We search 9 crystals of two elements for an effective electron mass of 0.16 mₑ, within 0.02 mₑ. Candidates are calculated one by one with MS2 in VASP 6.6.1. The table below shows the minimum direct gap of each candidate, as found in earlier calculations.

| candidate | minimum direct gap (eV) |
|---|---|
| In2O3 (R-3c) | 1.4 |
| Cs2O (R-3m) | 1.6 |
| TiO2 (P6_222) | 3.8 |
| B6As (R-3m) | 3.2 |
| GeS2 (I-42d) | 3.4 |
| ZnS (R3m) | 2.6 |
| SiO2 (C222_1) | 6.1 |
| ZnTe (R3m) | 1.6 |
| Y2O3 (R-3c) | 4.8 |

A guide for crystals of two elements: when the minimum direct gap is larger, the effective electron mass is mostly larger. Earlier results show this.

1. First comes TiO2, with a result of 1.25 mₑ.
2. Since the value is too high, the next candidate has a smaller minimum direct gap. That is In2O3, with 1.4 eV. Its result is 0.16 mₑ.

So this crystal is the one. The search took two runs.